### Screening crystals of space group I4/mmm that contain carbon by lattice parameter a

Which of 8 crystals of space group I4/mmm that contain carbon comes to a lattice parameter a of 3.5810 Å, give or take 0.0300 Å? To find out, rSCAN calculations in VASP 6.6.1 are run for one candidate at a time. The following table lists the candidates with the mean atomic mass of each, taken as known.

```
candidate  mean atomic mass (u)
LuNi2B2C                   54.3
BaC2                       53.8
CaC2                       21.4
SrC2                       37.2
YNi2B2C                    40.0
ZrHf2C3                    80.7
LaNi2B2C                   48.3
ZrTa2C3                    81.5
```

The choice is guided by earlier results for crystals of space group I4/mmm that contain carbon, in which the lattice parameter a mostly falls as the mean atomic mass rises.

First to be calculated is BaC2, which comes out at 4.3862 Å. That is too high, so a crystal with a higher mean atomic mass is chosen next: ZrTa2C3, whose mean atomic mass is 81.5 u. It gives 3.2098 Å. The value is too low, which points to a lower mean atomic mass. The next choice, LuNi2B2C at 54.3 u, yields 3.4417 Å. The search ends here without a match. Taken together, the results so far and the rule that guided the search place the mean atomic mass of the wanted crystal between 53.8 u and 54.3 u, yet none of the untried candidates falls in that range. The closest value found was that of LuNi2B2C, at 3.4417 Å.